### ZnCdTe2 (P3m1): finding the biaxial strain in the (0001) plane that gives a chosen strain normal to the plane

At which biaxial strain in the (0001) plane does the strain normal to the plane of ZnCdTe2 (P3m1) come to 2.00 %, within 0.20 %? I answered this with PBEsol calculations in GPAW 26.7.0. Runs can be done at -3, -1.5, +1.5 and +3 % and at no other setting.

My first run was at −1.5 %. It gave 0.99 %. At this point the result was too low. It is known that a crystal that is stretched in a plane usually gets thinner across it, and that told me which side to search on. The next setting was −3 %, with a result of 2.04 %. Since this lies within the tolerance, no further runs were needed. The search took two runs in total. Interpolating between the runs, I estimate that exactly 2.00 % would be reached at about −2.94 %.